The question here is at which biaxial strain in the (0001) plane the mean nearest-neighbour distance of Ga3SbN2 (P3m1) reaches 2.0997 Å, within 0.0007 Å. We answer it with rev-vdW-DF2 calculations in VASP 6.6.1. The available settings are limited to 0, +0.75, +1.5 and +2.25 %.

Our first try is at 0 %, which gives 2.0943 Å. Our current value is too low, and stretching a crystal usually moves its atoms apart. The search therefore moves to +1.5 %, which gives 2.1043 Å. A straight line through the last two runs reaches the target at about +0.81 %. The nearest setting available is +0.75 %, which gives 2.1000 Å. This is close enough to the target, and no further runs are needed.